The goal is an elastic constant C12 of 95.2 GPa, within 4.0 GPa, among 10 crystals of three elements. The candidates are calculated one by one with PET-OMAD-S in UPET.

From previous calculations we already know the volume per atom of each candidate. These values are listed here.

| candidate | volume per atom (Å³) |
|---|---|
| MgCuSb (half-Heusler) | 19.48 |
| Sc4AlN5 (I4/m) | 10.63 |
| SnPbSe2 (R-3m) | 27.38 |
| BaWO3 (cubic perovskite) | 13.08 |
| Al3GaSb4 (P-43m) | 28.99 |
| TlAgSe2 (I-42d) | 28.38 |
| Ca3GeS (Pm-3m) | 28.02 |
| TiAl2Cu (R3m) | 14.83 |
| Ga3Sb2As (P3m1) | 26.56 |
| AlGa2Sb3 (P3m1) | 28.70 |

Among crystals of three elements, a larger volume per atom has mostly gone together with a lower elastic constant C12 in earlier results. We use this to choose the next candidate. For Ca3GeS, the first candidate, the calculation yields 2.9 GPa. Below target. A candidate with a smaller volume per atom is taken: Sc4AlN5, volume per atom = 10.63 Å³, giving 113.6 GPa. The linear estimate from the last two results is a volume per atom of about 13.52 Å³, so we take BaWO3, whose volume per atom of 13.08 Å³ is nearest among those left. It gives 128.3 GPa. For BaWO3 the result went away from the target despite its volume per atom, a reminder that the rule of thumb is only rough. The search continues. Because the result is too high, we choose MgCuSb next, whose volume per atom of 19.48 Å³ is larger. Its value is 50.0 GPa. A straight line through the last two results puts the target at a volume per atom of about 15.79 Å³. Of the remaining candidates, TiAl2Cu comes nearest with 14.83 Å³, and it gives 96.5 GPa. With this result the search is complete, as this crystal is the one we set out to find.